Tuning the minimum direct gap of CaPtB2O6 (R-3) through the biaxial strain in the (10-10) plane

Using GPAW with PBE, runs at several settings were made to find the biaxial strain in the (10-10) plane at which the minimum direct gap of CaPtB2O6 (R-3) is 2.294 eV, within 0.005 eV. Only the settings 0, +0.5, +1 and +1.5 % were available for the runs.

The search begins at 0 %, where the result is 2.382 eV. Run one used an end setting and came out too high. That leaves settings on one side only. Next is +0.5 %, which gives 2.352 eV. A straight line through the last two runs reaches the target at about +1.47 %, so the next run was made at the nearest available setting, +1.5 %, which gives 2.291 eV. Since this result lies within the tolerance, the search was complete after three runs.